The question is which of 10 crystals of space group P-4m2 has a density of 5.59 g/cm³, within 0.09 g/cm³. The density is calculated one candidate at a time with r2SCAN+rVV10 in VASP 6.6.1. The table below lists the mean atomic mass of each candidate, which is already known.

```
candidate  mean atomic mass (u)
GaAlN2                       31
Si3Sn                        51
GaAlSb2                      85
GaAlAs2                      62
NbAlO4                       31
B2PN                         17
GeSn3                       107
GaAlP2                       40
Zr3HfS8                      59
HfTaC2                       96
```

Earlier results for crystals of space group P-4m2 show that those with a higher mean atomic mass mostly have a higher density. This trend guides the choice of candidates. We start with Si3Sn. The calculation gives 3.61 g/cm³. This is too low. A crystal with a higher mean atomic mass is next: GaAlSb2, with 85 u. It gives 4.88 g/cm³. The target is estimated at a mean atomic mass of about 104 u by a straight line through the last two points, and GeSn3, with 107 u, is the closest remaining choice. It gives 5.62 g/cm³. This matches the target of 5.59 g/cm³ within the tolerance. It is the crystal that was sought.